Target: a maximum atomic spin moment of 0.487 μB (tolerance 0.006 μB) for Al2CoAg (P4/mmm), adjusted through the biaxial strain in the (001) plane. Method: WC, FLEUR. Atomic positions and cell parameters were taken from earlier relaxations with PBEsol. Within this data set, the setting takes the values -3, -2, -1 and 0 % only.

The first run, at -2 %, gives 0.457 μB. As the value is below the target and its dependence on the setting is not yet known, a further run was made at 0 %, yielding 0.526 μB. A straight line through the last two runs reaches the target at about -1.1 %. The nearest available setting is -1 %, which gives 0.486 μB. This is within the tolerance, and the search ends after three runs.